## Which biaxial strain in its plane gives SnPbI6 (single layer) the wanted mean nearest-neighbour distance

To find the biaxial strain in its plane at which the mean nearest-neighbour distance of SnPbI6 (single layer) is 2.9163 Å, within 0.0003 Å, I ran a series of calculations with PBEsol in VASP. I should add that I can only run the calculations at 0, +1.2, +2.4 and +4.8 % and at nothing in between.

The first run, at 0 %, gave 2.9143 Å.

The value so far was too low, and since stretching a crystal usually moves its atoms apart, the next setting had to lie on the side that corrects this. I chose +2.4 %, which gave 2.9162 Å.

Since this lies within the tolerance, the search was complete after two runs.